We look for the biaxial strain in the (010) plane at which the strain normal to the plane of In2SiGeO7 (Cm) reaches 2.34 %, within 0.20 %, and answer this with SevenNet-l3i5 calculations in SevenNet 0.13.0. We restrict the search to -2, -1, +1 and +2 %, since the setup allows runs at these settings only.

At +1 %, the first calculation yields -1.12 %. The current value is too low, and a crystal that is stretched in a plane usually gets thinner across it. The next run therefore uses -2 % and returns 2.30 %. This lies within the tolerance, and the search closes after two runs.